### Finding the pressure at which GeBiSbTe4 (I-4m2) reaches a target volume per atom

The task is to tune the pressure for GeBiSbTe4 (I-4m2) until its volume per atom is 31.888 Å³, give or take 0.070 Å³. Each run is an r2SCAN calculation in the unnamed code. The available settings are 0, 0.5, 1 and 2 GPa. No other values can be run.

Starting at 0 GPa gives 32.605 Å³. We try 0.5 GPa next, because the value is too high and pressure lowers the volume per atom. The run gives 32.240 Å³.

The linear estimate from the last two runs is about 0.98 GPa. We take 1 GPa, the closest available setting. The result is 31.899 Å³. The result lies within the tolerance, so the search is over.